A density of states near the Fermi level of 0.37 states/eV per atom, to within 0.02 states/eV per atom, is wanted from among 12 crystals of two elements. The density of states near the Fermi level is worked out in CP2K with revPBE+D3(BJ), one crystal at a time.

From earlier calculations, the candidates have the following values of volume per atom.

| candidate | volume per atom (Å³) |
|---|---|
| BN (WC type) | 5.738 |
| InSb (Pmmn) | 27.324 |
| LaTe (rock salt) | 32.538 |
| LuB2 (P6/mmm) | 10.725 |
| AuHg3 (Cu3Au type) | 20.773 |
| LaHg2 (P6/mmm) | 25.342 |
| TeSe (zinc blende) | 36.558 |
| InAg3 (Cu3Au type) | 17.520 |
| ZnAg (P4/mmm) | 14.896 |
| CaBi2 (Cmcm) | 29.351 |
| AlSb (rock salt) | 22.410 |
| In2O (Pn-3m) | 21.994 |

Earlier results suggest a rule for crystals of two elements. Those with a larger volume per atom mostly show a higher density of states near the Fermi level, and the next candidate is picked accordingly. First candidate: LaHg2. It gives 0.67 states/eV per atom. That is too high, so next comes a crystal with a smaller volume per atom: LuB2, at 10.725 Å³. It gives 0.28 states/eV per atom. A straight line through the last two results puts the target at a volume per atom of about 14.098 Å³. Of those left, ZnAg comes nearest (14.896 Å³) and gives 0.24 states/eV per atom. ZnAg does not follow the guide: its result is further off. Volume per atom alone does not decide the matter, and the search continues. Since the value is too low, AuHg3 is chosen for its larger volume per atom of 20.773 Å³. Its result is 0.38 states/eV per atom. This crystal is the one sought. The search is complete after four runs.